For AlPt (CsCl type), the thickness of a film with (110) faces giving a density of states near the Fermi level of 0.394 states/eV per atom within 0.006 states/eV per atom is searched for, using PBEsol as implemented in CP2K 2026.2. The settings considered here are restricted to 4.3, 6.5, 8.6 and 10.8 Å.

The search is begun at 6.5 Å, where 0.418 states/eV per atom is found. The result exceeds the target. A second run, at 8.6 Å, is needed to establish the direction, and it gives 0.393 states/eV per atom. The target is thus reached within the tolerance, and the search was completed after two runs.